Adjusting the Fermi velocity of NiRu (P4/mmm) by strain along [100] under uniaxial stress

We want to find the strain along [100] under uniaxial stress at which the Fermi velocity of NiRu (P4/mmm) comes to 3.81 ×10⁵ m/s, to within 0.01 ×10⁵ m/s, and use PBEsol calculations in VASP for this purpose. The calculations can only be run at the following settings: -1.5, 0, +1.5 and +3 %.

At 0 %, the starting point, the result is 3.75 ×10⁵ m/s. This value lies below the target. One run alone does not tell us in which direction to go, so we try +1.5 % next and obtain 3.78 ×10⁵ m/s.

Drawing a straight line through the last two results, we expect the target near +3.0 %. We run the closest available setting, +3 %, and obtain 3.81 ×10⁵ m/s. The result therefore meets the target of 3.81 ×10⁵ m/s within the tolerance, and we end the search.